**Setting the mean nearest-neighbour distance of Nb2O5 (P2/m) by varying the strain along [010] under uniaxial stress**

For Nb2O5 (P2/m), we look for the strain along [010] under uniaxial stress that brings the mean nearest-neighbour distance to 1.9000 Å, within 0.0010 Å. The runs are done with PBEsol in Quantum ESPRESSO. Runs can only be done at -3, -2, -1 and 0 %. Nothing in between is available.

At 0 %, the first calculation yields 1.9202 Å.
The value so far is too high. Since stretching a crystal usually moves its atoms apart, the next run moves to -1 %, which gives 1.9105 Å.
The linear estimate from the last two runs puts the target near -2.1 %. We run at -2 %, the closest setting, and obtain 1.9043 Å.
A straight line through the last two runs reaches the target at about -2.7 %. The nearest available setting is -3 %, which gives 1.8999 Å.
That is close enough to the target of 1.9000 Å, so the search stops here after four runs.